This brief seeks the pressure that brings the density of states near the Fermi level of CoAuAs (P-62m) to 0.976 states/eV per atom within 0.004 states/eV per atom, using PBE in GPAW 26.7.0. Before the calculations, the structures were relaxed using PBEsol. Runs can be performed only at 0, 2.5, 5 and 7.5 GPa.

The search starts at 0 GPa, which gives 1.010 states/eV per atom. The first run used a setting at one end of the available range, and its value was too high. Only settings on one side therefore remain, and the next is 5 GPa, which gives 0.951 states/eV per atom. By a linear estimate the target lies at about 2.9 GPa. The nearest setting is 2.5 GPa, and it returns 0.977 states/eV per atom. That meets the target of 0.976 states/eV per atom within the tolerance, and the search stops after three runs.